Finding the biaxial strain in the (11-20) plane at which Si4Ge5Sn (R3m) reaches a target density

To find the biaxial strain in the (11-20) plane that gives Si4Ge5Sn (R3m) a density of 4.16 g/cm³ (within 0.01 g/cm³), I ran a series of MACE-MPA-0 calculations in MACE. The set of settings is fixed at -2, -1, 0, +1 and +2 %, and runs outside that set are not possible.

I started at 0 %, which gives 4.27 g/cm³. Here it helps to recall that stretching a crystal usually lowers its density. The value is currently too high, so the next run uses +1 % and gives 4.21 g/cm³.

From a straight line through the two most recent results, the target should be at about +1.8 %. The run at +2 %, as close as possible to that, gives 4.16 g/cm³. That falls within the tolerance around the target, which ends the search.

Below is a summary of the runs discussed so far, listed in the order they were done.

<table>
<tr><th>strain (%)</th><th>density (g/cm³)</th></tr>
<tr><td>0</td><td>4.27</td></tr>
<tr><td>1</td><td>4.21</td></tr>
<tr><td>2</td><td>4.16</td></tr>
</table>